# Search for a specified work function in sheets that contain zirconium

Which of 12 sheets that contain zirconium has a work function of 4.911 eV, within 0.050 eV? We answer this by calculating the work function of one candidate after another with PBEsol in SIESTA 5.4.2. The following table lists the mean nearest-neighbour distance of the candidates, taken from earlier calculations.

| candidate | mean nearest-neighbour distance (Å) |
|---|---|
| ZrGeBi2Br2 | 2.8284 |
| ZrHfBi2Br2 | 2.8164 |
| ZrTiBi2Br2 | 2.7580 |
| ZrTe2 | 2.8945 |
| ZrTi2SnSe8 | 2.5987 |
| ZrTiSe4 | 2.5930 |
| ZrTi2Se6 | 2.5835 |
| ZrHfTiSe6 | 2.6113 |
| ZrSnSe4 | 2.7079 |
| ZrSnBi2Br2 | 2.8950 |
| ZrHfTe2Se2 | 2.7336 |
| ZrPbPBr | 2.6609 |

For sheets that contain zirconium, earlier results indicate that the work function is mostly smaller where the mean nearest-neighbour distance is larger. This trend guides the search.

The first candidate is ZrSnSe4, with a calculated work function of 5.986 eV. This is above the target, so a crystal with a larger mean nearest-neighbour distance is next: ZrSnBi2Br2, with 2.8950 Å. It gives 4.328 eV. Drawing a straight line through the last two points gives a mean nearest-neighbour distance of about 2.8292 Å for the target. ZrGeBi2Br2, with 2.8284 Å, is the nearest of those left and gives 4.274 eV. The value for ZrGeBi2Br2 lies further from the target than expected from the mean nearest-neighbour distance. This shows that the mean nearest-neighbour distance is not all that counts. The search proceeds. To raise the result, we select ZrHfTe2Se2, with a smaller mean nearest-neighbour distance of 2.7336 Å. Its value is 4.924 eV. It is the crystal that was looked for, and the search ends here.